### A worked search: mean nearest-neighbour distance across crystals that contain aluminium

The task is to find which of 15 crystals that contain aluminium has a mean nearest-neighbour distance of 2.536 Å, within 0.030 Å. We shall calculate the mean nearest-neighbour distance with PBE in VASP 6.6.1, taking one candidate after another. The mean atomic mass is already known for all the candidates. It is listed below.

```
candidate,structure,mean atomic mass (u)
TaAl3,Imm2,65.5
AlCo2Sb,Pmn2_1,66.7
LaYAl2Si2,Imm2,56.3
AlGaAsN,P3m1,46.4
CaAl2PbO6,P4/mmm,39.7
AlIn7N8,P-42m,58.9
Al2Ga3InSb4As2,Cm,84.6
ScAl2InN4,P2/m,33.7
Al8CoCuPtRh,Cmmm,53.0
Mg2NbAlS6,R3,36.1
La2ScAlO6,R3,44.6
Al5Cu3Au2,C2/m,71.9
AlAuTe2,I4/mcm,119.8
Al2NiCu,P4/mmm,44.1
Al2BAs3,P3m1,48.3
```

Earlier results for crystals that contain aluminium show that those with a higher mean atomic mass mostly have a larger mean nearest-neighbour distance. We use this to guide our choice.

First, La2ScAlO6: the calculation gives 2.070 Å. We are below the target, so we go to Al2Ga3InSb4As2, whose mean atomic mass is higher at 84.6 u. This gives 2.594 Å. Fitting a straight line to the last two results, we expect the target near a mean atomic mass of 80.2 u. We try Al5Cu3Au2, the nearest remaining candidate at 71.9 u, and get 2.510 Å. This is within the tolerance, so this crystal is the one we were looking for.